At what biaxial strain in the (100) plane does CoCuAu2 (C2/m) reach a density of 14.68 g/cm³, within 0.02 g/cm³? I worked it out with PBEsol calculations in VASP. My runs are limited to -1, 0, +1 and +2 %, with nothing in between.

My first run was at +1 %, which gives 14.83 g/cm³.

The current value is too high. I went to +2 % because stretching a crystal usually lowers its density, and that run returned 14.68 g/cm³. That is within the tolerance, so I stopped there.